Finding a crystal of the right density among crystals that contain zinc

We search 12 crystals that contain zinc for a density of 3.26 g/cm³, within 0.10 g/cm³, calculating one candidate at a time with PET-OMAD-S in UPET.

Each candidate's mean atomic mass is known already. These values are listed below.

```
candidate     structure  mean atomic mass (u)
Zn3Cd2Te3Se2        R3m                  96.2
ZnSnAs2            Ama2                  83.5
Li2Zn3Te4         P-43m                  80.0
Zn3In2             R-3m                  85.2
Zn2SiSnP4           I-4                  50.2
Zn3CdTe2S2         Cmm2                  78.5
ZrZnCu2         Heusler                  70.9
Zn4C3              R-3m                  42.5
ZnHg2PbSe4          R3m                 123.7
Mg2Zn            I4/mmm                  38.0
Zn3SnTe4         P4/mmm                 103.2
Zn3Cd3HgSe7         R3m                  91.9
```

Earlier results for crystals that contain zinc show that those with a higher mean atomic mass mostly have a higher density, and we use this to guide the choice of the next candidate.

1. For the first candidate, Zn3CdTe2S2, the calculation gives 5.27 g/cm³.
2. That is too high, so the next candidate should have a lower mean atomic mass: Zn4C3, with 42.5 u, which gives 5.90 g/cm³.
3. This goes against the rule of thumb, since Zn4C3 lands further from the target. Other things than the mean atomic mass matter too, and the search carries on. Since the result is above the target, we turn to a crystal with a lower mean atomic mass, namely Mg2Zn (38.0 u). It gives 3.32 g/cm³.

We have therefore found the crystal in question and can stop here.